Setting the strain along [100] under uniaxial stress to obtain a given minimum direct gap for V2MoO8 (Cmm2)

We ask at which strain along [100] under uniaxial stress the minimum direct gap of V2MoO8 (Cmm2) reaches 1.630 eV within 0.006 eV, and answer this with PBEsol+U calculations in VASP. A relaxation with r2SCAN provides the crystal structures used here. We compute this quantity only at -1.5, -0.75, 0, +0.75 and +1.5 %.

We start at 0 % and obtain 1.676 eV.

This is too high, and a single run does not show which way to go, so we add a second run at +1.5 %, which gives 1.613 eV.

The straight line through the two most recent points crosses the target at roughly +1.10 %. Running at +0.75 %, as close as the settings allow, gives 1.644 eV.

No setting meets the tolerance. The target of 1.630 eV lies between the results for the neighbouring settings +0.75 % and +1.5 %, but neither falls close enough. The closest is +0.75 %, with 1.644 eV, and a straight line between the two results reaches the target at about +1.09 %.